### Which of the crystals that contain zirconium meets a set shear modulus

Which of 9 crystals that contain zirconium has a shear modulus of 86 GPa, within 4 GPa? To answer this, PET-OMAD-S calculations in UPET 0.3.1 were run for one candidate at a time. The table below records the formation energy of each candidate, taken from earlier calculations.

| candidate | structure | formation energy (eV/atom) |
|---|---|---|
| ZrTaGe2 | Pmmm | -0.379 |
| ZrNbC2 | P4/mmm | -0.808 |
| ZrHf3CN3 | R3m | -1.758 |
| Zr5SiN8 | F-43m | -1.487 |
| ZrCu2N2 | P-3m1 | -0.520 |
| ZrWN | P4/nmm | -0.319 |
| ZrNbN2 | C2/m | -1.641 |
| ZrTi3N4 | Pm-3m | -1.903 |
| Zr3WSi2 | Fmm2 | -0.658 |

The choice of candidates followed a trend seen in earlier results for crystals that contain zirconium: where the formation energy was higher, the shear modulus was mostly lower.

The first candidate was ZrNbC2, with a calculated shear modulus of 154 GPa.

Since the value exceeded the target, ZrWN was chosen for its higher formation energy of -0.319 eV/atom. Its result was 52 GPa.

A straight line through the two latest results set the target near a formation energy of -0.482 eV/atom, so ZrCu2N2, at -0.520 eV/atom, was calculated next. It gave 75 GPa.

Linear estimate of the formation energy at the target: about -0.616 eV/atom. Nearest remaining candidate: Zr3WSi2 (-0.658 eV/atom). Result: 86 GPa.

This was the crystal sought, and the search for 86 GPa ended after four runs.